The task is to pick from 14 crystals of space group Pmma the one whose density comes within 0.5 g/cm³ of 4.0 g/cm³. Calculations with r2SCAN in VASP 6.6.1 are run for one candidate at a time. Before any calculation, the mean atomic mass of all candidates is known. It is listed below.

| candidate | mean atomic mass (u) |
|---|---|
| ZrHfV4 | 78.91 |
| SiGe | 50.36 |
| InAu3O2 | 122.95 |
| InAg3O2 | 78.40 |
| HfSiO4 | 45.10 |
| NbIr | 142.56 |
| AgW | 145.86 |
| PdIr3SiGe | 130.63 |
| Si5Ge | 35.51 |
| HfNi2Si | 80.99 |
| AlHgNO | 64.39 |
| SnPbTe2 | 145.28 |
| PdPt3SiGe | 132.06 |
| ScAl2GaO6 | 26.46 |

For crystals of space group Pmma, earlier results indicate that mean atomic mass and density mostly rise together: those with a higher mean atomic mass tend to have a higher density. We let this steer the search.

Beginning with AgW, we find 14.8 g/cm³. We are above the target and therefore move to a lower mean atomic mass. For HfSiO4, at 45.10 u, we find 3.3 g/cm³. Joining the last two results by a straight line, we expect the target near a mean atomic mass of 51.23 u. The closest remaining candidate is SiGe, at 50.36 u, which yields 3.9 g/cm³. This is the crystal we were looking for, and it took three runs to find it.